Finding the pressure that gives CsF (rock salt) a chosen effective hole mass

Using GPAW with PBEsol, we search for the pressure at which CsF (rock salt) reaches an effective hole mass of 1.489 mₑ, within 0.020 mₑ. Calculations are available only at the following settings: 0, 1, 2, 3 and 4 GPa.

We start at 3 GPa and obtain 1.544 mₑ. This is too high, and a single run does not show which way to go. So a second run is made at 1 GPa. It gives 1.702 mₑ.

From a straight line through the two most recent results, the target lies at about 3.7 GPa. So the next run is at 4 GPa, the nearest available setting. It gives 1.486 mₑ. This is within the tolerance of the target, so the search ends here.